The task is to find the share of Si replaced by Al at which the lattice parameter c of PtSi (Pnma) reaches 5.9691 Å, within 0.0050 Å. Calculations with PBEsol in SIESTA 5.4.2 answer this. Calculations are available only at 0, 6.25, 12.5 and 25 %.

A first calculation at 12.5 % yields 5.9790 Å. This is above the target. A second point is needed to see the trend. At 0 % the value is 5.9378 Å. The target lies between the results at 0 % and 12.5 %. The next run is at 6.25 %, between the two. It gives 5.9530 Å. 6.25 % and 12.5 % are neighbouring settings. The target of 5.9691 Å lies between their results. Neither result is within the tolerance. The closer one is 12.5 %, with 5.9790 Å. A straight line between the two results reaches the target at about 10.1 %.